The question is at which strain along [010] under uniaxial stress the density of CsSc3Au2Te6 (C2/m) reaches 6.851 g/cm³, within 0.006 g/cm³. We answer it with LDA calculations in VASP. Keep in mind that the calculations are available at -1.5, -0.75, 0, +0.75 and +1.5 % and at no other settings.

At +1.5 %, the result is 6.800 g/cm³.

At this point the result is too low. It is known that stretching a crystal usually lowers its density. Following that, the next run uses +0.75 %, and the value there is 6.827 g/cm³.

The last two runs suggest, by a straight line, a setting of about +0.08 %. At 0 %, the closest available, the result is 6.855 g/cm³.

That meets the target within the tolerance, which ends the search after three runs.